### A search over strain along [110] under uniaxial stress for a target volume per atom of MoO2 (P4_2/mnm)

Using PBE in Quantum ESPRESSO, we look for the strain along [110] under uniaxial stress at which the volume per atom of MoO2 (P4_2/mnm) comes to 11.53 Å³, with a tolerance of 0.01 Å³. Only the settings -3, -2, -1 and 0 % are open to us for calculations.

The search starts at 0 %, where the result is 11.61 Å³.

The current value is too high, and stretching a crystal usually gives it more volume. The next setting is therefore -1 %. It returns 11.53 Å³.

This meets the target of 11.53 Å³ within the tolerance, and the search finishes after two runs.